Which of the crystals of space group Cmm2 has the wanted minimum optical phonon frequency?

Out of 16 crystals of space group Cmm2, which one has a minimum optical phonon frequency of 85.32 cm⁻¹ (within 4.00 cm⁻¹)? To find out, we calculated the minimum optical phonon frequency for the candidates one after the other, using PBEsol in the unnamed code. Earlier calculations give us the bulk modulus of each candidate, listed in the following table.

```
candidate	bulk modulus (GPa)
Ta2NbWMo2	245
Hf2SiGeO8	229
Nb2VWO8	255
Si5Sn2Pb	64
TaWMo2	273
SiGeSn2O8	217
AlGa3Bi2As2	53
HfSiGe2O8	237
WSiGe2O8	192
Mg3Zn2Hg3Se8	53
Ba3Ti2SnO9	142
TiTaW2	224
Mg2TaSb3O12	175
TiNbSiGe	151
SiGePb2O8	178
TiTaMo2	208
```

Our choice was guided by earlier results for crystals of space group Cmm2, where those with a higher bulk modulus mostly also have a higher minimum optical phonon frequency.

1. For WSiGe2O8, our first candidate, we get a minimum optical phonon frequency of 167.10 cm⁻¹.
2. This is too high, so next we tried a crystal with a lower bulk modulus: AlGa3Bi2As2, whose bulk modulus is 53 GPa. It gives 39.47 cm⁻¹.
3. This is too low, so next we tried a crystal with a higher bulk modulus: Ba3Ti2SnO9, whose bulk modulus is 142 GPa. It gives 89.18 cm⁻¹.

That is close enough, so this is the one.